Calculations with r2SCAN+D3(BJ)-ATM in the unnamed code determine the surface energy of 10 films that contain phosphorus, one at a time, until one comes to 2.3 J/m², within 0.1 J/m². The following values of mean nearest-neighbour distance come from earlier calculations on the candidates.

| candidate | crystal structure | film | mean nearest-neighbour distance (Å) |
|---|---|---|---|
| BaNaP(10-10) | P-62m | 13.6 Å | 3.03 |
| AlGa3As2P2(010) | Cm | 7.9 Å | 2.35 |
| Nb2AsP(010) | Imm2 | 15.3 Å | 2.53 |
| La5As4P(010) | Immm | 9.1 Å | 3.02 |
| Al6As5P(10-10) | P31m | 18.1 Å | 2.41 |
| In4AsP3(11-20) | P3m1 | 6.3 Å | 2.54 |
| BP(11-20) | R-3m | 4.8 Å | 1.79 |
| ZnAlPS(11-20) | R3m | 17.2 Å | 2.30 |
| RuPSe(010) | P2_1/c | 8.9 Å | 2.32 |
| CsCd4P3(11-20) | R-3m | 4.3 Å | 2.64 |

For films that contain phosphorus, earlier results link the mean nearest-neighbour distance to the surface energy: where the mean nearest-neighbour distance is larger, the surface energy is mostly lower. The choice of candidates follows this. AlGa3As2P2(010) comes first and gives a surface energy of 0.9 J/m². With the value too low, the next candidate is ZnAlPS(11-20), with a smaller mean nearest-neighbour distance (2.30 Å). It yields 0.9 J/m². This is too low, so a crystal with a smaller mean nearest-neighbour distance is next: BP(11-20), at 1.79 Å. It gives 2.4 J/m². This crystal satisfies the target, and no further candidates are needed.